Calculations with VASP, using PBE, are employed to determine the biaxial strain in the (001) plane at which the volume per atom of Sc3InN (Pm-3m) equals 17.62 Å³ to within 0.03 Å³. Calculations are, however, available only at -1, -0.5, 0, +0.5 and +1 %, so the answer must be drawn from these settings alone.

The calculation at +1 % returns 18.18 Å³. 0 % is the setting taken next. The reasoning is straightforward: the value is at present too high, and stretching a crystal usually gives it more volume. At 0 % the calculation gives 17.91 Å³. Taking the last two results to lie on a straight line gives an estimate of about −1.07 %, and the run is made at the nearest available setting, −1 %. It gives 17.64 Å³. The result lies within the tolerance, so no further runs are needed.